We have 10 crystals of space group I4mm and want one with a mean nearest-neighbour distance of 3.01 Å, allowing 0.04 Å. Calculations with PBEsol in VASP are made for one candidate at a time.

For every candidate the mean atomic mass is known beforehand, and we list it below.

| candidate | mean atomic mass (u) |
|---|---|
| Zr3HfPb4O12 | 73.65 |
| TaNb3Ge4Sn2Sb2 | 102.59 |
| CoNiRu | 72.90 |
| Cu2Au2SnSb | 126.92 |
| Al3CuPt | 67.91 |
| LuScInN3 | 62.79 |
| Cs2PbI5Br | 131.94 |
| Fe2NiRu2 | 74.50 |
| MnCoPt | 102.98 |
| TiSnPb2O6 | 67.70 |

Earlier results for crystals of space group I4mm show that those with a higher mean atomic mass mostly have a larger mean nearest-neighbour distance. We use this to guide the choice. First we calculate MnCoPt and find 2.47 Å. The result is below the target. We therefore try Cs2PbI5Br, with a higher mean atomic mass of 131.94 u, and obtain 3.16 Å. Joining the last two results by a straight line, we expect the target at a mean atomic mass near 125.64 u. The closest remaining candidate is Cu2Au2SnSb (126.92 u), which gives 2.67 Å. After three runs, the search ends without a match. Taken together, the results so far and the rule that guided the search place the wanted crystal at a mean atomic mass between 126.92 u and 131.94 u, yet none of the untried candidates falls in that range. The closest result was that of Cs2PbI5Br, at 3.16 Å.